To determine the strain along [100] under uniaxial stress at which CdGeP2 (I-42d) attains a band gap of 1.165 eV, within 0.004 eV, a series of r2SCAN calculations was carried out in GPAW. Calculations are available only at -1.5, -0.75, 0, +0.75 and +1.5 %, so the search is confined to these settings.

A first run at -0.75 % produces 1.234 eV. The result lies above the target. To find out which way to go, a further run at +0.75 % was performed, which gives 1.191 eV.

From the last two runs, a linear estimate puts the target at roughly +1.66 %. The closest setting that can be used is +1.5 %, where the value is 1.166 eV. This is close enough to the target of 1.165 eV, and the search ended after three runs.